This search concerns AlWBi (I4mm) and its volume per atom. The target is 18.73 Å³, with a tolerance of 0.09 Å³. The setting to vary is the share of Bi replaced by Sb, and the runs use PET-OMat-S in UPET 0.3.1. The only settings that can be computed are 0, 25, 50, 75 and 100 %.

At 0 %, the first run gives 18.99 Å³. With the starting setting at the edge of what is available and its result above the target, the search can only proceed in one direction. It moves to 50 %, where the calculation returns 18.15 Å³. A linear estimate from the last two runs puts the target near 15 %. The closest setting that can be used is 25 %. The run there gives 18.56 Å³. Between 0 % and 25 % the result passes the target of 18.73 Å³. Neither of these neighbouring settings lands within the tolerance. There is no further setting between them. The closest is 25 %, giving 18.56 Å³. Linear interpolation places the target at about 15 %.